Elastic constant C33 among crystals of space group R-3m

We search 12 crystals of space group R-3m for an elastic constant C33 of 856.4 GPa, within 10.0 GPa, calculating one candidate at a time with r2SCAN in the unnamed plane-wave code.

Earlier calculations give the volume per atom for every candidate, as shown in the following table.

| candidate | volume per atom (Å³) |
|---|---|
| Sn2SeS3 | 24.56 |
| K4CdAs2 | 38.44 |
| Ca3La3Pb2 | 32.56 |
| SnN3 | 10.90 |
| Lu2C | 20.56 |
| Nb2Mo3 | 16.50 |
| MgSn2P2 | 22.35 |
| Hf2Ni3S2 | 14.58 |
| SrNiBr6 | 30.48 |
| SiC4 | 7.58 |
| BaSrMn2F12 | 13.05 |
| ZrNbSi2 | 18.23 |

Among crystals of space group R-3m, a larger volume per atom has mostly gone with a lower elastic constant C33 in earlier results, and the search uses this as a guide. Starting with BaSrMn2F12, the result is 138.0 GPa. Being below the target, this calls for a smaller volume per atom. SiC4, at 7.58 Å³, gives 853.8 GPa. This crystal satisfies the tolerance and is the one looked for, and the search concludes after two runs.